This part of the data set asks which of 9 crystals that contain tungsten has a formation energy of -0.823 eV/atom, within 0.030 eV/atom. The formation energy is calculated for one candidate at a time with PBEsol in the unnamed plane-wave code. Listed below is the mean nearest-neighbour distance for each candidate, known from calculations carried out earlier.

| candidate | structure | mean nearest-neighbour distance (Å) |
|---|---|---|
| WMoSi3Ge | P4mm | 2.598 |
| Ti2W3 | I4/mmm | 2.701 |
| V2CrWN2 | P4mm | 2.002 |
| Al3W | I4/mmm | 2.695 |
| Nb2WCN2 | P-6m2 | 2.181 |
| TiAl2W5 | P-4m2 | 2.543 |
| TaW3 | Cmmm | 2.726 |
| Nb3W5 | Im-3m | 2.765 |
| TaWMoP3 | P-6m2 | 2.457 |

Within crystals that contain tungsten, previous results show a link between the two properties: a larger mean nearest-neighbour distance mostly means a higher formation energy. The next candidate is chosen with this in mind.

1. First, Ti2W3 is calculated. Its formation energy is -0.007 eV/atom.
2. The last result is too high, so a crystal with a smaller mean nearest-neighbour distance is next: V2CrWN2, whose mean nearest-neighbour distance is 2.002 Å. It gives -0.805 eV/atom.

It matches the target of -0.823 eV/atom, so the search ends here.